Calculations with PBEsol in VASP 6.6.1 are used to find the strain along [001] under uniaxial stress at which Fe3O4 (Fd-3m) has a mean nearest-neighbour distance of 1.9054 Å, within 0.0001 Å. Runs are restricted to -2, -1, 0, +1 and +2 %.

The first run, at 0 %, gives 1.9050 Å. The value obtained so far is too low. Since stretching a crystal usually moves its atoms apart, +1 % was run next, and 1.9053 Å was obtained. This lies within the tolerance of the target, and the search is stopped here.